**Band gap of crystals of four elements: search for a set value**

Question: which of the 12 crystals of four elements has a band gap of 1.3 eV, within 0.1 eV? The band gap is calculated with HSEsol in VASP 6.6.1, one candidate at a time. All structures were first relaxed with r2SCAN.

Each candidate, with its mean atomic mass, which is already known:

| candidate | mean atomic mass (u) |
|---|---|
| AlInB2N4 (P-4m2) | 27 |
| GeSn4PbTe6 (C2/m) | 127 |
| YTaPb2O6 (Pmm2) | 78 |
| Ba2SrHf3O9 (Cmmm) | 69 |
| Al6SbAs2P3 (Pm) | 44 |
| KHf2BiO6 (I-42m) | 70 |
| ZrHf3Si3Ge (Pm) | 98 |
| CuBiNF (P3m1) | 76 |
| BaCaTi2O6 (Amm2) | 37 |
| GaIn2SbN2 (Imm2) | 75 |
| YScAlN3 (Pm) | 34 |
| Al3GaInSb5 (Cm) | 87 |

The choice is guided by earlier results for crystals of four elements, in which those with a higher mean atomic mass mostly have a smaller band gap.

First candidate: YScAlN3, with a band gap of 1.6 eV.

Too high. Next candidate, higher in mean atomic mass: BaCaTi2O6 (37 u), with 3.5 eV.

The result for BaCaTi2O6 moved away from the target, against the rule of thumb. So mean atomic mass is not all that counts. The search continues. Since the last result is too high, the next candidate has a higher mean atomic mass: CuBiNF, at 76 u, giving 1.1 eV.

A straight line through the last two results puts the target at a mean atomic mass of about 73 u. Nearest among those left: GaIn2SbN2 (75 u), which gives 0.0 eV.

Result for GaIn2SbN2: further from the target, against expectation from mean atomic mass. The search continues nonetheless. Since the last result is too low, the next candidate has a lower mean atomic mass: Al6SbAs2P3, at 44 u, giving 1.2 eV.

This meets the target of 1.3 eV, so the search ends with this crystal.